At which strain along [0001] under uniaxial stress does the volume per atom of Si2H2O3 (R-3) come to 12.10 Å³, within 0.01 Å³? This question is addressed by r2SCAN+D3(BJ) calculations performed with VASP. The settings considered here are limited to -1.2, 0, +1.2 and +2.4 %.

Starting at 0 %, we obtain 11.95 Å³. The present value is too low. Because stretching a crystal usually gives it more volume, the appropriate next setting is +2.4 %, and this yields 12.10 Å³. The target is reproduced within the tolerance, and the search terminates at this point.